The target is a band gap of 1.820 eV with a tolerance of 0.010 eV, among 8 crystals that contain arsenic. Calculations use evGW@r2SCAN in VASP, one candidate at a time. The crystal structures had been relaxed with PBEsol before these calculations. The mean atomic mass of each candidate is known in advance and given below.

| candidate | mean atomic mass (u) |
|---|---|
| ZnSiAs2 (I-42d) | 61 |
| ZnGeAs2 (I-42d) | 72 |
| AlGaAsP (Pmm2) | 51 |
| Zn2Si2As3P (C2) | 55 |
| Zn2Si2AsP3 (C2) | 44 |
| MgGeAs2 (I-42d) | 62 |
| B3AsP2 (Pmm2) | 28 |
| Al3In2As4P (Imm2) | 64 |

Earlier calculations on crystals that contain arsenic show mean atomic masses and band gaps mostly moving in opposite directions: a higher mean atomic mass tends to come with a smaller band gap. The search relies on this.

The first calculation, for AlGaAsP, gives a band gap of 2.032 eV. Since the value exceeds the target, we pick MgGeAs2, with a higher mean atomic mass of 62 u. Its result is 1.891 eV. To bring the value down, the next choice has a higher mean atomic mass: Al3In2As4P, with 64 u, giving 1.823 eV. The result meets the target, so this crystal ends the search.